The aim is to find which of 10 crystals that contain germanium has a minimum optical phonon frequency of 181 cm⁻¹, within 4 cm⁻¹, calculating one candidate at a time with PET-OMat-S in UPET 0.3.1.

Each candidate's bulk modulus, taken from earlier calculations, appears in the following table.

| candidate | structure | bulk modulus (GPa) |
|---|---|---|
| GePb3C2 | Pm | 56.6 |
| In2GeTe | I-42d | 34.4 |
| Si3Ge5Sn3C | P3m1 | 61.0 |
| Si2Ge7Sn | R3m | 57.1 |
| SiGePb2 | C2/m | 28.4 |
| Si4GeC5 | I-4m2 | 198.2 |
| HfNbGe2 | R-3m | 132.2 |
| V2SiGe3 | Amm2 | 141.3 |
| TiNiSiGe | Pm | 126.2 |
| Pt3RuSiGe3 | Pm | 159.5 |

Among crystals that contain germanium, a higher bulk modulus has mostly gone with a higher minimum optical phonon frequency in earlier results, and the choice here follows this. For the first candidate, Si3Ge5Sn3C, the minimum optical phonon frequency comes out at 33 cm⁻¹. Since the result is too low, Si4GeC5 is chosen next for its higher bulk modulus of 198.2 GPa, and it gives 179 cm⁻¹. That matches 181 cm⁻¹ closely enough, so the search stops after two runs.